## Search for the share of Cl replaced by Br that gives NaCl (rock salt) a target density

The question is at which share of Cl replaced by Br the density of NaCl (rock salt) reaches 2.224 g/cm³, within 0.050 g/cm³. Calculations with PBEsol in Quantum ESPRESSO answer it. The set of accessible settings is limited to 0, 25, 50, 75 and 100 %.

A first run at 100 % gives 3.270 g/cm³. The first run used a setting at one end of the range. Its result was too high. Only settings on one side now remain. The next run uses 75 %. It gives 3.026 g/cm³. The direction was right. The step was too short. A run at 50 % follows and gives 2.768 g/cm³. The target is still ahead in the same direction. The run at 25 % gives 2.493 g/cm³. By a straight line through the last two points, the target lies near 1 %. 0 % is the nearest setting available. It yields 2.198 g/cm³. The tolerance is met. The search concludes with five runs in total.